Identifying a crystal with a given Young's modulus among crystals of space group I4/mmm that contain phosphorus

The task is to find, among 8 crystals of space group I4/mmm that contain phosphorus, a crystal whose Young's modulus is 125.9 GPa, within 6.0 GPa. Each candidate is calculated in turn with PBEsol as implemented in the unnamed code.

Earlier calculations provide the mean nearest-neighbour distance for every candidate. These values are collected below.

| candidate | mean nearest-neighbour distance (Å) |
|---|---|
| LaScP | 2.879 |
| YSc2InP4 | 2.700 |
| GaNi7P2 | 2.268 |
| Ca4P2O | 2.504 |
| Sr2Ti2P2OF2 | 2.326 |
| SrVP2 | 2.608 |
| CsCr2P2 | 2.571 |
| Sc2PC2 | 1.929 |

Among crystals of space group I4/mmm that contain phosphorus, a larger mean nearest-neighbour distance has mostly gone together with a lower Young's modulus in earlier results, and the choice of candidates is guided by this.

The first candidate is LaScP, with a Young's modulus of 79.2 GPa. This is too low, so a crystal with a smaller mean nearest-neighbour distance comes next: SrVP2, whose mean nearest-neighbour distance is 2.608 Å. It gives 104.2 GPa. From the last two results, a linear estimate suggests a mean nearest-neighbour distance of about 2.373 Å. We therefore calculate Sr2Ti2P2OF2, whose mean nearest-neighbour distance of 2.326 Å is the closest left, and obtain 124.2 GPa. This value agrees with the target of 125.9 GPa within the tolerance, so this crystal is the one looked for.